# Selecting from films with (11-20) faces that contain oxygen by electron affinity

We calculate the electron affinity of 14 films with (11-20) faces that contain oxygen one after another, with LDA in SIESTA 5.4.2, until one lands within 0.200 eV of 6.862 eV. These calculations use structures relaxed earlier with PBE.

Each candidate already has a calculated band gap. The values are these:

```json
[
  {"candidate": "InGaZnO4(11-20)", "crystal structure": "R3m", "film": "5.0 Å", "band gap (eV)": 1.09},
  {"candidate": "ScInO3(11-20)", "crystal structure": "R3c", "film": "8.2 Å", "band gap (eV)": 1.88},
  {"candidate": "ZnGeO3(11-20)", "crystal structure": "R-3", "film": "7.6 Å", "band gap (eV)": 1.66},
  {"candidate": "MgGaInO4(11-20)", "crystal structure": "R3m", "film": "6.8 Å", "band gap (eV)": 1.58},
  {"candidate": "YAlO3(11-20)", "crystal structure": "–", "film": "11 Å, O at the surface", "band gap (eV)": 3.95},
  {"candidate": "Y2Al2SO5(11-20)", "crystal structure": "–", "film": "11 Å, S at the surface", "band gap (eV)": 3.02},
  {"candidate": "LiBiO3(11-20)", "crystal structure": "R-3c", "film": "5.5 Å", "band gap (eV)": 0.23},
  {"candidate": "MgZnO2(11-20)", "crystal structure": "P3m1", "film": "6.6 Å", "band gap (eV)": 2.29},
  {"candidate": "LiTaO3(11-20)", "crystal structure": "R3c", "film": "7.8 Å", "band gap (eV)": 2.90},
  {"candidate": "MgO(11-20)", "crystal structure": "P6_3/mmc", "film": "8.8 Å", "band gap (eV)": 3.10},
  {"candidate": "Li2NbBiO6(11-20)", "crystal structure": "R-3", "film": "7.9 Å", "band gap (eV)": 0.77},
  {"candidate": "HfAl2PbO6(11-20)", "crystal structure": "P-3m1", "film": "5.2 Å", "band gap (eV)": 1.99},
  {"candidate": "ScAlO3(11-20)", "crystal structure": "R3c", "film": "7.7 Å", "band gap (eV)": 3.60},
  {"candidate": "KCaCO3F(11-20)", "crystal structure": "P-6m2", "film": "10.3 Å", "band gap (eV)": 4.10}
]
```

For films with (11-20) faces that contain oxygen, earlier results link a larger band gap to a smaller electron affinity in most cases. The search uses this to pick candidates.

The candidate KCaCO3F(11-20) goes first and gives 1.710 eV. That is too low, so the next candidate has a smaller band gap: LiBiO3(11-20), at 0.23 eV. It gives 6.896 eV. The search stops at LiBiO3(11-20): its value of 6.896 eV meets the target.